**Finding the pressure that gives ZrHf2TiO8 (P-4m2) the wanted lattice parameter a**

This section asks which pressure gives ZrHf2TiO8 (P-4m2) a lattice parameter a of 3.541 Å, within 0.001 Å. Each run is a PBE calculation in VASP. Runs are only possible at the following settings: 0, 1.5, 3 and 6 GPa.

Our first run is at 0 GPa and gives 3.556 Å.

It is well established that pressure usually shortens the lattice parameters. With the current value too high, the sensible next choice is 1.5 GPa, and it yields 3.548 Å.

A linear estimate through the two most recent results points to about 2.8 GPa. At 3 GPa, the nearest setting available, we get 3.541 Å.

With the result inside the tolerance around the target of 3.541 Å, the search is complete.